Goal: the thickness of a film with (11-20) faces at which the minimum direct gap of MgHgSe2 (R3m) reaches 1.42 eV, within 0.01 eV. Calculations with PBEsol in GPAW 26.7.0 with local orbitals answer this. Structures come from an earlier relaxation with r2SCAN. Calculations can be run at 4.3, 6.4, 8.6 and 10.7 Å and at no other settings.

The first run, at 10.7 Å, gives 1.12 eV.

Since the first run, at an extreme setting, came out too low, settings on only one side are left. Next: 8.6 Å, giving 1.39 eV.

The step helped but fell short, so we go further, to 6.4 Å, which gives 1.42 eV.

1.42 eV at 6.4 Å meets the target of 1.42 eV. Total: three runs.